I now ask what share of Se replaced by S brings the mean nearest-neighbour distance of MnPSe3 (single layer) to 2.1966 Å, allowing a tolerance of 0.0100 Å. To find out, I carried out a series of PBEsol calculations in Quantum ESPRESSO 7.5. Calculations are available only at the following settings: 0, 16.7, 66.7, 83.3 and 100 %.

At 100 %, the starting point, the result is 2.1434 Å. I began at one end of the range of settings, and the result there was too low. All remaining candidates lie on the opposite side, so the second run uses 83.3 %. It gives 2.1568 Å. On a linear estimate from the last two runs, the target lies at about 34 %. The next run was therefore at 16.7 %, which is as close as the settings allow, and it gives 2.2438 Å. The straight line through the previous two results meets the target near 53 %. I chose 66.7 % as the closest setting and obtained 2.1709 Å. The closest I can get is 66.7 %, which gives 2.1709 Å. The target of 2.1966 Å lies between the results for 16.7 % and 66.7 %, neighbouring settings with no other available setting between them, and neither is within the tolerance. Joining the two results by a straight line, I find the target at about 49 %.

Every run mentioned above is listed in the next table, in the sequence in which I carried them out.

```
share replaced (%)  mean nearest-neighbour distance (Å)
100                                              2.1434
83.3                                             2.1568
16.7                                             2.2438
66.7                                             2.1709
```